Calculations with PBEsol in VASP were run to find the pressure that brought the mean nearest-neighbour distance of YMg3Si2 (P6/mmm) to 2.7967 Å within 0.0010 Å. The available runs covered 0, 0.5, 1 and 1.5 GPa, and nothing in between or beyond.

The starting point was 0 GPa. The result was 2.8032 Å. Because pressure usually brings the atoms closer together, and because the value so far was too high, the search continued with 1 GPa. This run gave 2.7903 Å. A straight-line estimate through the last two results gave roughly 0.50 GPa. Rounded to the nearest available setting, 0.5 GPa, this yielded 2.7966 Å. This satisfied the target value, 2.7967 Å, within the tolerance. The search was stopped after three runs.